Finding the biaxial strain in the (10-10) plane that gives HgS (P3_221) a target minimum direct gap

Using G0W0@PBE in ABINIT, I searched for the biaxial strain in the (10-10) plane that gives HgS (P3_221) a minimum direct gap of 1.888 eV, within 0.006 eV. Before these calculations, the structures were relaxed with PBE+D3(BJ). Only the settings -2.25, -1.5, -0.75 and 0 % can be calculated here.

Starting at -0.75 %, I get 1.972 eV. That is too high, and from one run I cannot tell which way to go, so I make a second run at -2.25 %. It gives 1.892 eV. With this, the search is done. The result is within the tolerance, and it took two runs.